Which of 8 crystals of space group Amm2 has an isotopically pure lattice thermal conductivity at 300 K of 53 W/(m K), within 2 W/(m K)? We calculate the isotopically pure lattice thermal conductivity at 300 K for one candidate at a time with r2SCAN in the unnamed plane-wave code. For every candidate we already know the mean atomic mass, given in the following table.

| candidate | mean atomic mass (u) |
|---|---|
| Ga3AlAs4 | 67.0 |
| Al2In2AsP3 | 56.4 |
| Al2In2SbAs3 | 78.8 |
| Si7Ge | 33.7 |
| Al2In2BiP3 | 73.2 |
| Al4SbAs3 | 56.8 |
| In4Sb3As | 112.4 |
| Al2In2SbP3 | 62.3 |

To choose the next candidate, we rely on a trend seen in earlier results for crystals of space group Amm2: a higher mean atomic mass mostly comes with a lower isotopically pure lattice thermal conductivity at 300 K. Our first choice is In4Sb3As. Its isotopically pure lattice thermal conductivity at 300 K is 11 W/(m K). Too low, so we move to a lower mean atomic mass and try Al2In2BiP3 (73.2 u). Its result is 12 W/(m K). The result is below the target, so we pick a crystal with a lower mean atomic mass. Si7Ge, at 33.7 u, gives 80 W/(m K). Going by a linear estimate through the last two results, the target lies at a mean atomic mass near 49.4 u. Among the remaining crystals, Al2In2AsP3 is closest with 56.4 u, and it gives 28 W/(m K). No untried candidate has a mean atomic mass between 33.7 u and 56.4 u, which is where the results so far and the search rule place the wanted crystal. The search therefore closes here, after four runs, with Al2In2AsP3's 28 W/(m K) as the closest result.